The task is to find, among 10 crystals that contain oxygen, one whose density is 5.33 g/cm³ to within 0.20 g/cm³. Each candidate is calculated in turn with PBE in the unnamed code.

For each candidate, the mean atomic mass is known in advance. It is listed here.

```
candidate           mean atomic mass (u)
MgGeSn2O6 (R3)                      43.0
Ba2HfTiO6 (P4/mmm)                  59.7
Ba2ZrTiO6 (Pmm2)                    51.0
Al4O5 (Cmcm)                        20.9
Na4SiGeS4O2 (Cm)                    29.4
BaNaCuO2 (C2/c)                     51.2
Mg6Al3GaO12 (Cm)                    22.2
WSO6 (P4/mmm)                       39.0
TiSnPb2O6 (Pmm2)                    67.7
HfSn3O8 (Immm)                      55.2
```

We can be guided by a trend seen before in crystals that contain oxygen: those with a higher mean atomic mass mostly have a higher density. Our first choice is MgGeSn2O6, which gives 5.62 g/cm³. This is too high, so we turn to a crystal with a lower mean atomic mass: Na4SiGeS4O2, with 29.4 u. It gives 2.30 g/cm³. A straight line through the last two results puts the target at a mean atomic mass of about 41.8 u. Of the remaining crystals, WSO6 comes nearest (39.0 u), and it gives 5.21 g/cm³. This is the crystal we were looking for, so the search ends after three runs.